### A search by band gap among crystals of space group P-4m2

Target: a band gap of 0.7 eV, within 0.1 eV. Candidates: 15 crystals of space group P-4m2. Method: WC in PySCF, one calculation at a time. Structures: relaxed first with PBE, a separate method.

The mean atomic mass is known for all of them. It is listed below.

| candidate | mean atomic mass (u) |
|---|---|
| Cs2Cd2I3Cl3 | 97.77 |
| GaSbAs2 | 85.33 |
| GaBP2 | 35.62 |
| In6Sb5P | 110.72 |
| GaAlN2 | 31.18 |
| GeSiC2 | 31.18 |
| HfSnO4 | 60.20 |
| GaAlAs2 | 61.64 |
| In6Sb5As | 114.39 |
| Tl2Cd2I3Cl3 | 112.06 |
| ZrHfO4 | 55.62 |
| SiGe2Pb | 95.14 |
| HfGeO4 | 52.52 |
| SiGe2Sn | 73.01 |
| GaInAs2 | 83.60 |

For crystals of space group P-4m2, a higher mean atomic mass mostly goes with a smaller band gap. We use this to pick the next candidate.

For GeSiC2, the first candidate, the calculation gives 1.5 eV. Since the result is too high, the next candidate has a higher mean atomic mass. This is HfGeO4, with 52.52 u. Its result: 0.9 eV. A straight line through the last two results puts the target at a mean atomic mass of about 59.63 u. Of the candidates left, HfSnO4 comes nearest, at 60.20 u. It gives 1.7 eV. With HfSnO4 the result got worse, not better. So the mean atomic mass is not the whole story. The search continues. Since the result is too high, the next candidate has a higher mean atomic mass. This is GaInAs2, with 83.60 u. Its result: 0.0 eV. The last two results define a straight line. It meets the target near a mean atomic mass of 73.96 u. Closest left: SiGe2Sn, at 73.01 u, giving 0.0 eV. The value falls short. The choice moves to a lower mean atomic mass: GaAlAs2, at 61.64 u. It gives 0.8 eV. The tolerance is met, so this is the crystal we wanted.